# A search of films with (11-20) faces for a prescribed electron affinity

The target is an electron affinity of 1.37 eV, with a tolerance of 0.10 eV, and the candidates are 11 films with (11-20) faces. Their electron affinity is calculated individually with PBE in CP2K. Structural relaxation preceded the calculations and was carried out with LDA.

From earlier calculations, the band gap of the candidates is as follows.

```
candidate         crystal structure   film  band gap (eV)
GaAlSb2(11-20)                  R3m  4.3 Å          1.231
CaHfO2F2(11-20)                 R3m  3.7 Å          4.732
Al2AsP(11-20)                  P3m1  5.9 Å          1.120
MgZn2O3(11-20)                 P3m1  8.0 Å          1.758
ScZnAlO4(11-20)                 R3m  8.0 Å          3.239
MgGeO3(11-20)                   R-3  9.8 Å          2.764
LuScO3(11-20)                  P3m1  5.1 Å          2.622
Li5Br2Cl3(11-20)               R-3m  3.6 Å          4.876
Si2GeC(11-20)                  P3m1  3.4 Å          0.620
Al2CO(11-20)                  P-6m2  5.1 Å          2.106
ZnCdTeSe(11-20)                 R3m  6.3 Å          1.666
```

The selection relies on a trend found earlier for films with (11-20) faces: a larger band gap mostly accompanies a smaller electron affinity.

The first candidate is Al2CO(11-20), whose electron affinity comes out as 2.79 eV. Too high a result calls for a larger band gap. The candidate ScZnAlO4(11-20), at 3.239 eV, gives 2.52 eV. Since the value is too high, the search moves to a larger band gap and takes CaHfO2F2(11-20) (4.732 eV), which yields 1.41 eV. Since this crystal matches the target of 1.37 eV, the search concludes with it.